At which biaxial strain in the (001) plane does the density of YNbO4 (P2_1/c) come to 4.85 g/cm³, within a tolerance of 0.01 g/cm³? To answer this, a series of MACE-MPA-0 calculations was run in MACE 0.3.16. Calculations are available only at -1.2, 0, +1.2 and +2.4 %, so the answer can be given only in terms of these settings.

Starting at 0 %, the first run returns 4.99 g/cm³. The present value is too high. Given that stretching a crystal usually lowers its density, the appropriate step is towards +2.4 %, and the run at that setting returned 4.85 g/cm³. This lies within the tolerance of the target, and the search therefore ends here.